## A target formation energy among crystals that contain aluminium

This search covers 12 crystals that contain aluminium. The target is a formation energy of −0.62 eV/atom, within 0.07 eV/atom. r2SCAN calculations in VASP 6.6.1 are run for one candidate at a time. Earlier calculations give the mean nearest-neighbour distance for every candidate. The following table lists them.

```
candidate       structure  mean nearest-neighbour distance (Å)
AlAgPt2F12            P-1                                1.895
Al2In4P3N3           P3m1                                2.191
Al4Co2Pt               Cm                                2.483
YSc3AlN5               Cm                                2.172
AlRuBi2O6             R-3                                2.025
Al2Ga3As2P3          Imm2                                2.388
Mg3Sc2Al3InO12         Cm                                1.930
Al4As2PN               Cm                                2.165
Li3AlMo2As2O14        P-1                                1.780
Al2In4As5P           P3m1                                2.524
Ta2Al5Ru           P4/mmm                                2.712
TaAl2Ru             I-4m2                                2.765
```

For crystals that contain aluminium, earlier results link the mean nearest-neighbour distance and the formation energy. Where the mean nearest-neighbour distance is larger, the formation energy is mostly higher. This guides the selection.

The search begins with YSc3AlN5, which gives a formation energy of −1.89 eV/atom.

This is too low. A crystal with a larger mean nearest-neighbour distance is next: Al2In4As5P, with 2.524 Å. It gives −0.44 eV/atom.

A straight line through the last two results puts the target at a mean nearest-neighbour distance of about 2.480 Å. Of the crystals left, Al4Co2Pt comes nearest with 2.483 Å, and it gives −0.54 eV/atom.

The result exceeds the target. So we choose Al2Ga3As2P3, whose mean nearest-neighbour distance is smaller at 2.388 Å. Its result is −0.56 eV/atom.

The tolerance is met by this crystal. The search took four runs in total.